# Adjusting biaxial strain in the (0001) plane in Si3Ge3N8 (P-6) until the volume per atom matches the target

I am searching for the biaxial strain in the (0001) plane that brings the volume per atom of Si3Ge3N8 (P-6) to 11.79 Å³, within 0.01 Å³. Each run is a PBE calculation in VASP 6.6.1. The settings open to me are 0, +0.5, +1 and +1.5 %, and nothing else.

I started at 0 % and got 11.60 Å³. The current value is too low, and stretching a crystal usually gives it more volume. That points me to +1 %, which came out at 11.79 Å³. Good enough: the result is within tolerance, and I made two runs in total.